### Finding the strain along [11-20] under uniaxial stress at which PtSeS (P3m1) reaches a target transverse strain

We sought the strain along [11-20] under uniaxial stress at which the transverse strain of PtSeS (P3m1) reaches 0.515 %, within 0.050 %, using rev-vdW-DF2 calculations in VASP. Runs can be carried out only at -1, -0.5, +0.5 and +1 %, with no intermediate settings.

At +1 %, the initial run returns -0.501 %. So far the value is too low. It is known that a crystal that is stretched in one direction usually shrinks across it, and the search therefore continues with -0.5 %, for which we obtain 0.262 %. A straight line through the last two runs reaches the target at about -1.00 %. The nearest available setting is -1 %, which gives 0.527 %. With this result inside the tolerance, the search stops, having taken three runs in total.